Question: which of 11 crystals that contain antimony has a density of states near the Fermi level of 0.378 states/eV per atom, within 0.010 states/eV per atom? The density of states near the Fermi level is calculated for one candidate at a time with LDA in GPAW. All structures had been relaxed with r2SCAN prior to the calculations.

Listed below, the mean atomic mass of every candidate, known beforehand.

| candidate | mean atomic mass (u) |
|---|---|
| PtSnSb (Pmn2_1) | 145.18 |
| MnAlSbS (R3m) | 58.94 |
| NaPbSb (P4/nmm) | 117.32 |
| AlBSb2 (R3m) | 70.33 |
| InAlSb2 (C222) | 96.33 |
| AlBSbAs (R3m) | 58.62 |
| GaB2Sb3 (P3m1) | 76.10 |
| InAuSb2 (P3m1) | 138.83 |
| AlGa3SbN3 (Pmm2) | 49.99 |
| CuSnSb (Pmn2_1) | 101.34 |
| SrPd2SbAs (I4mm) | 99.43 |

Among crystals that contain antimony, those with a higher mean atomic mass have mostly had a higher density of states near the Fermi level in earlier results. The choice follows this trend.

Starting with MnAlSbS, the density of states near the Fermi level comes out as 0.220 states/eV per atom.

A higher mean atomic mass should raise the result. Candidate InAlSb2 (96.33 u) gives 0.382 states/eV per atom.

That matches the target within tolerance. The search ends with this crystal.